For GeTeO4 (Cmmm), we vary the pressure and calculate the lattice parameter c with PBEsol in VASP until it meets 3.062 Å, within 0.004 Å. Our setup supports runs at 0, 5, 10, 15 and 20 GPa only.

Starting at 15 GPa, the calculation gives 3.044 Å.
Because pressure usually shortens the lattice parameters, a result that is too low points to 10 GPa as the next setting. That run gives 3.063 Å.
That is within the tolerance, which ends the search after two runs.